Which of the 11 crystals of two elements reaches a density of 3.6 g/cm³, within 0.3 g/cm³, follows from calculations with PBEsol in Quantum ESPRESSO 7.5, run for one candidate at a time. The table below gives the known mean atomic mass for all candidates.

```
candidate	mean atomic mass (u)
NbB2 (P6/mmm)	38
VCr (P4/nmm)	51
Ge3Sn (P-6m2)	84
CoCu (P2/m)	61
Cd2Au (antifluorite)	141
Si2Ge (Imma)	43
SrC2 (P-1)	37
Zr3Pt (P6_3/mmc)	117
Pd2Pt (P-3m1)	136
Ag3Sb (Pmm2)	111
Ru5Mo3 (R32)	99
```

For crystals of two elements, earlier results link a higher mean atomic mass to a higher density in most cases. The choice of the next candidate follows this trend.

A calculation for Zr3Pt, the first candidate, gives a density of 9.9 g/cm³. Too high. A candidate with a lower mean atomic mass follows, namely VCr at 51 u, and yields 7.2 g/cm³. That is too high, so the next candidate has a lower mean atomic mass: SrC2, with a mean atomic mass of 37 u. It gives 3.3 g/cm³. This crystal is the one the search looks for, so the search stops here.